We want to know the biaxial strain in the (001) plane for which the density of CoNi2PtSi4 (P2_1/m) comes to 7.909 g/cm³ within 0.010 g/cm³. Calculations with PBE, carried out in VASP 6.6.1, will tell us. Only -1.6, -0.8, 0, +0.8 and +1.6 % are available as settings for the runs, and any answer must be chosen from among them.

The first calculation, at -0.8 %, yields 7.845 g/cm³.

Our current result is too low, and we know that stretching a crystal usually lowers its density. This tells us which side of the range to search, and the next run, with -1.6 %, gives 7.914 g/cm³. This result is within the tolerance, which completes the search.